In this exercise, we look for the biaxial strain in the (001) plane at which GaN (zinc blende) has a band gap of 2.850 eV, to within 0.020 eV. The calculations use HSE06@PBE in GPAW. Before these calculations, all structures were relaxed with PBEsol. You can only run the calculation at the following settings: -2.4, -1.2, 0, +1.2 and +2.4 %.

The calculation at −1.2 % comes out at 3.072 eV. The result is too high, but a single run cannot tell us which way to move. A second run at 0 % gives 3.025 eV.

This is an improvement, but not yet enough, so we continue to +1.2 % and get 2.860 eV. We are within the tolerance now, so the search stops here after three runs.